### Finding the strain along [100] under uniaxial stress that gives MnGa2Ir (P4/mmm) a target uniaxial stress

At which strain along [100] under uniaxial stress does the uniaxial stress of MnGa2Ir (P4/mmm) come to -1.142 GPa, within 0.200 GPa? To answer this, PBEsol calculations are run in VASP 6.6.1 at several settings. No run can be made at settings other than -1, -0.5, +0.5 and +1 %.

The first run, at -1 %, gives -2.167 GPa.

Because more stretching needs more tensile stress, and the value so far is too low, the workflow moves to -0.5 %. This run gives -1.056 GPa.

With this result inside the tolerance, the workflow stops, having used two runs in total.